For 8 crystals that contain titanium, a mean nearest-neighbour distance of 2.500 Å is sought, within 0.020 Å. One candidate at a time is calculated, using LDA in Quantum ESPRESSO 7.5.

The table below gives the known mean atomic mass of every candidate.

\begin{tabular}{lr}
\hline
candidate & mean atomic mass (u) \\
\hline
BaSr2Ti3O9 (P-3m1) & 40.01 \\
TiCu (P4/nmm) & 55.71 \\
Sr2HfTiO6 (P4/m) & 49.76 \\
Zr2HfTiO8 (Immm) & 44.73 \\
Ti3Au (Pm-3n) & 85.14 \\
TiTaC2 (R-3m) & 63.21 \\
MgTiO3 (P4mm) & 24.03 \\
TiAlAu2 (Heusler) & 117.20 \\
\hline
\end{tabular}

It has been found for crystals that contain titanium that, where the mean atomic mass is higher, the mean nearest-neighbour distance is mostly larger as well. This guides the search. The first choice is MgTiO3, with a result of 1.864 Å. The result is too low. A higher mean atomic mass is therefore sought. Ti3Au is chosen (85.14 u), and it gives 2.568 Å. This is too high. So a crystal with a lower mean atomic mass is taken next: TiCu, with 55.71 u. It gives 2.535 Å. Too high a value is found. Next comes Sr2HfTiO6, whose mean atomic mass is lower, at 49.76 u. The result is 2.085 Å. Among the untried candidates, none has a mean atomic mass between 49.76 u and 55.71 u. This interval is where the wanted crystal is expected, given the results so far and the search rule. The search is therefore ended without a hit. The closest value was 2.535 Å, for TiCu.